We want to find the thickness of a film with (100) faces at which Si2GeC (Pmn2_1) has a surface energy of 1.384 J/m², give or take 0.020 J/m². The runs use LDA in VASP. Only the following settings are available for runs: 5, 6.7, 8.4 and 10.1 Å.

Our first setting is 5 Å, which gives 1.533 J/m².

With the first run at the end of the range already too high, every remaining candidate lies on one side. The workflow picks 6.7 Å and obtains 1.376 J/m². This meets the target within the tolerance. The search took two runs in total.